LDA calculations in VASP are used to find at which pressure the Fermi velocity of Ca2N (R-3m) equals 4.42 ×10⁵ m/s, within 0.02 ×10⁵ m/s. Calculations can be carried out only at the following settings: 0, 1, 2 and 3 GPa.

The first run, at 0 GPa, gives 4.55 ×10⁵ m/s. With the first run at the end of the available range and its result too high, all remaining candidates lie on one side. 2 GPa is tried next and gives 4.39 ×10⁵ m/s. The target lies between the results at 0 GPa and 2 GPa, so the next run is at 1 GPa, between the two. It gives 4.47 ×10⁵ m/s. Since 1 GPa and 2 GPa are adjacent settings whose results enclose the target of 4.42 ×10⁵ m/s, no further setting can be tried, and neither result is within the tolerance. The closest value is 4.39 ×10⁵ m/s, from 2 GPa. By linear interpolation, the target would be reached at about 1.6 GPa.